The task is to identify which of 10 crystals that contain scandium has an effective electron mass within 0.060 mₑ of 0.552 mₑ, calculating the effective electron mass with mBJ in VASP for one candidate at a time. Before the property calculations, each structure was relaxed with PBEsol. Values of band gap from earlier calculations are available for all candidates and are shown in the following table.

```
candidate  structure  band gap (eV)
Sc2AlInN4      I-4m2          2.239
ScAl6GaN8       C2/m          3.671
ScAl2GaO6       Imm2          4.588
ScGa2InO6      P-3m1          4.183
LuScTa2O8         P2          5.384
Sc2BiIO4      P4/mmm          2.955
ScZnInO4         R3m          3.401
YScAl2O6          R3          5.924
YScAlN3         P3m1          1.254
ScInO3           R32          4.827
```

Within crystals that contain scandium, earlier results link a larger band gap to a larger effective electron mass in most cases. Candidates are chosen with this in mind.

Candidate 1, LuScTa2O8, yields 2.041 mₑ.

That is too high, so a crystal with a smaller band gap comes next: Sc2AlInN4, with a band gap of 2.239 eV. It gives 0.570 mₑ.

This is the crystal the search was looking for.